The task is to find which of 13 crystals of two elements has an effective electron mass of 0.29 mₑ, within 0.02 mₑ. The effective electron mass is calculated for one candidate at a time with LDA in CP2K 2026.2.

Earlier calculations give the following values of minimum direct gap for the candidates.

<table>
<tr><th>candidate</th><th>structure</th><th>minimum direct gap (eV)</th></tr>
<tr><td>CdSe</td><td>wurtzite</td><td>0.42</td></tr>
<tr><td>NaBr</td><td>rock salt</td><td>4.06</td></tr>
<tr><td>CaTe</td><td>rock salt</td><td>2.47</td></tr>
<tr><td>SiGe</td><td>zinc blende</td><td>2.13</td></tr>
<tr><td>Sb2Te3</td><td>Pnma</td><td>0.42</td></tr>
<tr><td>SiGe</td><td>P-6m2</td><td>0.66</td></tr>
<tr><td>BN</td><td>Fmm2</td><td>4.41</td></tr>
<tr><td>GaN</td><td>P-6m2</td><td>1.80</td></tr>
<tr><td>MoTe2</td><td>P6_3/mmc</td><td>1.05</td></tr>
<tr><td>Si3N4</td><td>I-43d</td><td>4.20</td></tr>
<tr><td>TiO2</td><td>C2/m</td><td>2.96</td></tr>
<tr><td>Na2Se</td><td>antifluorite</td><td>1.97</td></tr>
<tr><td>GaN</td><td>zinc blende</td><td>1.82</td></tr>
</table>

For crystals of two elements, earlier results indicate that the effective electron mass is mostly larger where the minimum direct gap is larger. This trend is used to select the next candidate.

1. The search begins with GaN (zinc blende), which gives 0.17 mₑ.
2. This is below the target, so a crystal with a larger minimum direct gap is taken next: SiGe (zinc blende), with a minimum direct gap of 2.13 eV. It gives 0.26 mₑ.
3. From the last two results, a linear estimate locates the target at a minimum direct gap of about 2.23 eV. CaTe, at 2.47 eV, is the closest candidate left and gives 0.30 mₑ.

This meets the target within the tolerance, and the crystal sought is thus identified.